Search over strain along [0001] under uniaxial stress for a target volume per atom in W2MoO9 (P-3m1)

Using VASP 6.6.1 with PBEsol, we look for the strain along [0001] under uniaxial stress at which the volume per atom of W2MoO9 (P-3m1) comes to 13.785 Å³, to within 0.006 Å³. Runs are possible only at -1.6, -0.8, 0, +0.8 and +1.6 %.

A first calculation at 0 % returns 13.742 Å³. The value so far is too low. Since stretching a crystal usually gives it more volume, the next run moves to +0.8 %, which gives 13.770 Å³. From the last two results, a straight line suggests roughly +1.23 %. The nearest choice is +1.6 %, which gives 13.798 Å³. Neither +0.8 % nor +1.6 % hits the target of 13.785 Å³ within the tolerance, although the two neighbouring settings bracket it. With 13.798 Å³, +1.6 % comes closest. On a straight line between their results, the target falls at about +1.23 %.